Which biaxial strain in the (0001) plane gives ZnCdO2 (P3m1) a volume per atom of 14.435 Å³, to within 0.010 Å³? Runs with SevenNet-l3i5 in SevenNet 0.13.0 settle the question. For this task, you pick your runs from -1.5, -1, -0.5 and 0 % and from nothing else.

The search begins at 0 %, which gives 14.660 Å³. So far the result is too high. We know that stretching a crystal usually gives it more volume. This tells us which side to search, and the next run uses −1 %, which gives 14.511 Å³.

The last two runs, joined by a straight line, suggest about −1.51 %. The closest available choice is −1.5 %, and it yields 14.433 Å³. The value is within the tolerance, and the search ends after three runs.